### Finding the thickness of a film with (001) faces that gives AlAs (Pa-3) the wanted band gap

The question is simple to state: what thickness of a film with (001) faces gives AlAs (Pa-3) a band gap of 1.841 eV, to within 0.040 eV? Calculations with LDA in GPAW 26.7.0 provide the answer. The crystal structures used here had already been relaxed with r2SCAN. For this question, I am limited to 3.5, 7, 10.4 and 13.9 Å.

I start with a run at 13.9 Å and obtain 1.044 eV. Since I began at an extreme setting and the value was too low, every remaining candidate lies on one side of it. I therefore move to 7 Å and obtain 1.663 eV. Going in the same direction, I try 3.5 Å next, since the last step did not go far enough. It gives 1.841 eV. This is within the tolerance, so the search ends here.